At which share of Sc replaced by Y does the mean nearest-neighbour distance of Sc2AsTe (R-3m) come to 2.82 Å, within 0.01 Å? Calculations with r2SCAN in the unnamed code answer this. Runs are available only at the following settings: 0, 33.3, 50, 83.3 and 100 %.

Run 1 at 33.3 %: 2.80 Å. Since the result falls short of the target and a single point gives no direction, a probe at 50 % follows. It returns 2.82 Å. The result meets the target of 2.82 Å within tolerance. The search ends after two runs.